# Searching crystals of three elements for a given minimum direct gap

The task is to find, among 10 crystals of three elements, a crystal with a minimum direct gap of 4.887 eV within 0.200 eV. We use rev-vdW-DF2 in CP2K and treat the candidates one by one. The geometries rest on PBEsol, with which we relax each crystal before the calculations reported here.

The following table lists the mean atomic mass of each candidate, which is known beforehand.

| candidate | structure | mean atomic mass (u) |
|---|---|---|
| Si3GeO8 | C2 | 23.7 |
| YPO4 | I4_1/amd | 30.6 |
| LuPO4 | I4_1/amd | 45.0 |
| PbZrO3 | P4mm | 69.3 |
| KInSe2 | I-42d | 78.0 |
| Sc2InN3 | P-3m1 | 41.1 |
| Si3Bi4O12 | I-43d | 58.5 |
| LiTaO3 | R3c | 47.2 |
| HfSnO4 | P2_1/m | 60.2 |
| TiZnO3 | R-3 | 32.2 |

The choice of the next candidate follows a trend seen in earlier results for crystals of three elements: a higher mean atomic mass mostly comes with a smaller minimum direct gap. We begin with Si3Bi4O12, which gives 4.123 eV. We are below the target and move to LiTaO3, whose mean atomic mass of 47.2 u is lower. This gives 3.884 eV. Here LiTaO3 departs from the expected trend and moves away from the target, so more than the mean atomic mass matters. The search continues. Since the result falls short of the target, the next candidate has a lower mean atomic mass. We take Sc2InN3 (41.1 u) and find 2.105 eV. The result for Sc2InN3 moves away from the target, against the rule of thumb, so the mean atomic mass is not all that counts. We continue the search. Since the result falls short of the target, the next candidate has a lower mean atomic mass. We take Si3GeO8 (23.7 u) and find 4.788 eV. The calculation for Si3GeO8 gives 4.788 eV, which meets the target. The search takes four runs in all.